**Screening crystals of space group P6_3/mmc for a target elastic constant C13**

To find a crystal among 9 crystals of space group P6_3/mmc whose elastic constant C13 equals 127 GPa within 5 GPa, we calculated the elastic constant C13 candidate by candidate using PET-OMat-S in UPET 0.3.1.

Values of the volume per atom for all candidates are available from earlier calculations and are listed below.

```
candidate,volume per atom (Å³)
LiErTa,20.381
Nb2RuC,14.132
Nb2Co3Ni,12.777
LaZnSi,22.602
TaN,10.928
TiNb2C,15.379
Na3As,25.496
MgAgN,14.624
ScInS2,22.799
```

For crystals of space group P6_3/mmc, a larger volume per atom has mostly been found alongside a lower elastic constant C13 in earlier results, which informed the order in which candidates were examined. The search started with LaZnSi, whose elastic constant C13 comes out as 43 GPa. The value falls short of the target, and we therefore selected TiNb2C, whose volume per atom of 15.379 Å³ is smaller. Its calculation gives 85 GPa. This is below the target, so we turned to a crystal with a smaller volume per atom, namely Nb2Co3Ni (12.777 Å³), which gives 125 GPa. Its value matches the target of 127 GPa within the tolerance, so this is the crystal that was sought.